Using MACE-MPA-0+D3(BJ) in MACE, we vary the strain along [0001] under uniaxial stress for GaInP2 (P3m1) until its maximum zone-centre phonon frequency without LO shift comes to 353.0 cm⁻¹, within 0.5 cm⁻¹. The set of possible settings is limited to -1, -0.5, 0, +0.5 and +1 %.

At 0 %, the first result is 350.7 cm⁻¹. Too low so far, and with one point the direction is unknown. The run at -0.5 % gives 353.1 cm⁻¹. The result lies within the tolerance, and the search is done after two runs.